Suppose we need a volume per atom of 15.5 Å³, within 0.7 Å³, and have 13 crystals that contain gallium to choose from. Using MACE-MPA-0 in MACE, we calculate the volume per atom of one candidate after another.

For guidance we use the mean atomic mass, which is known for all candidates:

| candidate | mean atomic mass (u) |
|---|---|
| AlGa2In2As5 (Imm2) | 77.07 |
| Li3Al2GaO6 (Cm) | 20.04 |
| Hf6GaPb (Pm-3) | 168.48 |
| Al2Ga2CO4 (Cc) | 29.94 |
| Al2GaBAs4 (Pmm2) | 54.27 |
| AlGa2InCu2O8 (Pm) | 38.31 |
| Al2GaN3 (I4/mmm) | 27.62 |
| Ga2Te5 (I4/m) | 111.06 |
| GaSbTe2Se (Imm2) | 105.13 |
| Sc6AlGaN8 (Pmm2) | 29.91 |
| GaNiPtRe (F-43m) | 127.43 |
| AlGaIn2SbAs3 (R3m) | 84.11 |
| GaIn5N6 (Cm) | 60.66 |

Earlier results show a rule for crystals that contain gallium: if the mean atomic mass is higher, the volume per atom is mostly larger too. The choice follows this rule.

The calculation for AlGaIn2SbAs3, the first candidate, gives 28.3 Å³.

That is too high, so the next crystal should have a lower mean atomic mass: Li3Al2GaO6, with 20.04 u. It gives 10.7 Å³.

A linear estimate from the last two results points to a mean atomic mass near 37.51 u. The closest remaining candidate is AlGa2InCu2O8, at 38.31 u, which gives 11.2 Å³.

That is too low, so the next crystal should have a higher mean atomic mass: GaIn5N6, with 60.66 u. It gives 15.3 Å³.

That is close enough to the target of 15.5 Å³, so this crystal is the answer.